Goal: among 11 films that contain gallium, find one with a surface energy of 1.24 J/m² within 0.03 J/m². Each candidate is calculated in turn with MACE-MPA-0 using MACE. Earlier calculations give the mean nearest-neighbour distance of each candidate:

```
candidate           crystal structure    film  mean nearest-neighbour distance (Å)
Al2GaAsN2(100)                   P2_1   5.2 Å                               2.0247
AlGaO3(001)                      C2/m  16.7 Å                               1.8101
Sc2AlGa3N6(10-10)                P31m   9.9 Å                               1.9262
Al2Ga3SbP4(11-20)                 R3m   5.9 Å                               2.3647
Ga3In2As5(100)                   Imm2   6.3 Å                               2.5052
Al2Ga2AsP3(010)                    Cm   9.8 Å                               2.3572
Ga3AsPN(010)                       Cm   5.5 Å                               2.0867
GaIn4Sb3As2(11-20)                R3m   6.7 Å                               2.6899
Al2GaInP4(010)                     Cm   5.9 Å                               2.3582
GaInO3(0001)                      R-3   4.8 Å                               2.0105
Ga2SiGeO7(010)                     Cm   8.2 Å                               1.7497
```

Among films that contain gallium, earlier results show that a larger mean nearest-neighbour distance mostly goes with a lower surface energy, and the choice follows this. First up: Ga3In2As5(100), with a surface energy of 0.51 J/m². Since the result falls short of the target, AlGaO3(001) follows, with a smaller mean nearest-neighbour distance of 1.8101 Å, and yields 1.05 J/m². Too low. Turning to a smaller mean nearest-neighbour distance, the next candidate is Ga2SiGeO7(010) (1.7497 Å), which gives 1.22 J/m². This is the crystal that was looked for. It meets 1.24 J/m², and the search needed three runs.